Let's find which biaxial strain in the (010) plane brings the density of TiWO4 (Cmmm) to 7.45 g/cm³, within 0.02 g/cm³. The calculations use r2SCAN in the unnamed code. The set of possible runs is limited to 0, +1, +2 and +3 %.

So first we try +3 %. That gives 7.24 g/cm³.

The current value is too low. It is known that stretching a crystal usually lowers its density. Following that, the next setting is +1 %, with a result of 7.46 g/cm³.

That meets the target of 7.45 g/cm³ within the tolerance. The search took two runs in total.